Crystals that contain barium: looking for a chosen mean nearest-neighbour distance

Among 11 crystals that contain barium, we want one whose mean nearest-neighbour distance comes to 2.79 Å, within 0.04 Å. Calculations run one candidate at a time with r2SCAN in the unnamed code.

The mean atomic mass of each candidate is known beforehand and is shown below.

```
candidate                 mean atomic mass (u)
BaCa3Sb2O (I4mm)                          73.9
Ba3ZrSn2O9 (P4/mmm)                       59.0
BaSrLi2Bi2 (P-3m1)                       109.5
BaSrTiNbO6 (F-43m)                        46.2
Ba2SrSn3O9 (P4/mmm)                       57.5
BaSrHfTiO6 (Pmmm)                         54.7
BaVO3 (cubic perovskite)                  47.3
BaAl2 (cubic Laves)                       63.8
Ba2TiSiO6 (Fm-3m)                         44.7
Ba2In2O5 (Ima2)                           64.9
Ba2SrO3 (Cmcm)                            68.4
```

In earlier results for crystals that contain barium, the ones whose mean atomic mass is higher mostly have a mean nearest-neighbour distance that is larger, so the mean atomic mass is a useful guide here. The first candidate is Ba2In2O5, and its mean nearest-neighbour distance comes out as 2.22 Å. Too low a value calls for a higher mean atomic mass. The candidate BaCa3Sb2O, with 73.9 u, is calculated next and gives 2.78 Å. That matches the target of 2.79 Å, and the search ends after two runs.